# Tuning the mean nearest-neighbour distance of AlBN2 (P3m1) through the biaxial strain in the (0001) plane

To find the biaxial strain in the (0001) plane at which AlBN2 (P3m1) attains a mean nearest-neighbour distance of 1.6246 Å, within 0.0010 Å, we performed a series of PET-OMAD-S calculations with UPET. Since runs are possible only at -4.5, -3, -1.5 and 0 %, the answer is restricted to these values.

Starting at 0 %, we obtain 1.6424 Å. It is known that stretching a crystal usually moves its atoms apart. As the current result was too high, this pointed to -1.5 % as the next setting, and the run there gave 1.6339 Å. A straight line through the last two results reaches the target at about -3.1 %. The nearest available setting is -3 %, which gives 1.6253 Å. This is close enough to the target of 1.6246 Å to fall within the tolerance, which ended the search.